## Pressure as a control parameter for the Drude plasma energy of LaS (rock salt)

The pressure at which the Drude plasma energy of LaS (rock salt) reaches 5.88 eV, within 0.01 eV, was determined from r2SCAN calculations performed with the unnamed code. Runs can be performed only at the settings 0, 0.5, 1, 1.5 and 2 GPa, and no intermediate values are accessible.

The first calculation, performed at 0 GPa, yielded 5.83 eV. The first run was performed at an end of the range of settings and fell short of the target. The remaining candidates therefore lay on one side only, and the calculation was repeated with 0.5 GPa, giving 5.86 eV. The target is reached at about 0.83 GPa according to a straight line through the last two results. At 1 GPa, the closest available setting, 5.89 eV was found. This is within the tolerance, and the search was therefore ended.